This section concerns the biaxial strain in the (0001) plane needed for the volume per atom of BN (wurtzite) to reach 5.961 Å³, within a tolerance of 0.010 Å³. I ran PBEsol calculations in Quantum ESPRESSO 7.5 at successive settings. Calculations can be carried out only at the following settings: -0.75, 0, +0.75 and +1.5 %.

I started the search at -0.75 %, which gave 5.800 Å³. Given that stretching a crystal usually gives it more volume, and that the value so far was too low, the appropriate next setting was 0 %. At this setting I found 5.883 Å³.

A straight line through the last two runs reaches the target at about +0.70 %. The nearest available setting is +0.75 %, which gave 5.967 Å³. With this value inside the tolerance, I stopped the search after three runs in total.